Here we search 13 crystals of space group C2/m that contain silicon for a maximum zone-centre phonon frequency without LO shift of 408 cm⁻¹. The tolerance is 20 cm⁻¹. We calculate one candidate after the other with MACE-MPA-0 in MACE.

The table below lists the mean nearest-neighbour distance for every candidate, taken from earlier calculations.

<table>
<tr><th>candidate</th><th>mean nearest-neighbour distance (Å)</th></tr>
<tr><td>Pt4SiGe</td><td>2.467</td></tr>
<tr><td>TaWSi2Ge2</td><td>2.684</td></tr>
<tr><td>Co4IrSi10</td><td>2.326</td></tr>
<tr><td>Co3Pd2Si10</td><td>2.321</td></tr>
<tr><td>CaZrCo4Si4</td><td>2.381</td></tr>
<tr><td>LiGaSiO4</td><td>1.748</td></tr>
<tr><td>Co3Ni2Si10</td><td>2.318</td></tr>
<tr><td>Co3Pt2Si10</td><td>2.324</td></tr>
<tr><td>In4SiO8</td><td>1.986</td></tr>
<tr><td>Zr2TiSiO8</td><td>1.896</td></tr>
<tr><td>ZrTiCo4Si4</td><td>2.351</td></tr>
<tr><td>Pd4SiGe</td><td>2.519</td></tr>
<tr><td>Pt2W3Si4</td><td>2.573</td></tr>
</table>

Earlier results for crystals of space group C2/m that contain silicon show that those with a larger mean nearest-neighbour distance mostly have a lower maximum zone-centre phonon frequency without LO shift. We use this to guide the choice.

First candidate: Pt4SiGe. Its maximum zone-centre phonon frequency without LO shift is 353 cm⁻¹. This is too low, so we go to a crystal with a smaller mean nearest-neighbour distance. That is CaZrCo4Si4, with 2.381 Å. Its result is 396 cm⁻¹. The search is over after two runs: this crystal is the one we were looking for.